Tuning the surface energy of AlN (wurtzite) by thickness of a film with (10-10) faces

The question is which thickness of a film with (10-10) faces gives AlN (wurtzite) a surface energy of 2.130 J/m², within 0.001 J/m². It was answered by calculations with PBE in GPAW. Calculations are available only at the following settings: 5.4, 8.1, 10.8 and 13.5 Å.

The search begins at 10.8 Å, which gives 2.127 J/m². This falls short of the target, but a single run cannot tell which way to go. A second run at 13.5 Å gives 2.130 J/m². This is within the tolerance of the target, so the search stops here after two runs.